This memo sets out a search among 10 crystals that contain gallium for a formation energy of -0.41 eV/atom within 0.04 eV/atom, calculating one candidate at a time with r2SCAN in VASP 6.6.1. For each candidate, the mean nearest-neighbour distance from previous calculations is tabulated below.

```
candidate,mean nearest-neighbour distance (Å)
Al2GaInO6 (R3),1.92
Ga3InP4 (P3m1),2.39
GaCuTe2 (R-3m),2.80
GaIn2B2P5 (R3m),2.17
GaAlP2 (Pmc2_1),2.36
GaIn4As5 (R3m),2.59
Ga2TeS (P4/mmm),2.79
Al5Ga3As8 (P3m1),2.45
GaInP2 (R-3m),2.62
YGaN2 (P3m1),2.03
```

The selection draws on earlier results for crystals that contain gallium, in which a larger mean nearest-neighbour distance has mostly been accompanied by a higher formation energy. The first calculation, for GaAlP2, yields -0.62 eV/atom. This is below the target, so a crystal with a larger mean nearest-neighbour distance was chosen next: Ga3InP4, whose mean nearest-neighbour distance is 2.39 Å. It gives -0.44 eV/atom. That matches the target of -0.41 eV/atom, so this is the crystal being looked for.